Which of 11 crystals that contain nitrogen has a band gap of 1.9 eV, within 0.1 eV? To find out, I calculated the band gap with PBEsol in VASP for one candidate after another.

The table below lists the volume per atom of each candidate, taken from earlier calculations.

```
candidate	structure	volume per atom (Å³)
Ga2AsN	R3m	16.9
YN	NiAs type	14.2
Zr3N	P6_322	17.8
Al5Ga3N8	Cm	10.8
GaAlN2	Cm	10.9
YN2	P6/mmm	10.9
MgIn2N2	R-3m	14.4
ScAl3N4	P1	11.2
GaN	P3m1	11.4
GaN	P6_3/mmc	11.2
Ga3InN4	Cm	12.3
```

Among crystals that contain nitrogen, the earlier calculations mostly pair a larger volume per atom with a smaller band gap. I applied this rule only to crystals that contain nitrogen when choosing the next candidate.

I started with Ga2AsN, whose band gap came out as 0.0 eV. Since the result was too low, the next candidate needed a smaller volume per atom. I chose YN, with 14.2 Å³, and got 0.0 eV. Too low. I picked Al5Ga3N8 next, with a smaller volume per atom of 10.8 Å³, and obtained 3.2 eV. A linear estimate from the last two results points to a volume per atom of about 12.2 Å³. Among those left, Ga3InN4 with 12.3 Å³ comes closest, and its result was 0.8 eV. The last two results place the target at a volume per atom of about 11.6 Å³ on a straight line. Nearest among the remaining crystals is GaN (P3m1) (11.4 Å³), which gave 1.9 eV. The value is close enough to 1.9 eV, so this crystal is the one I wanted, found after five runs.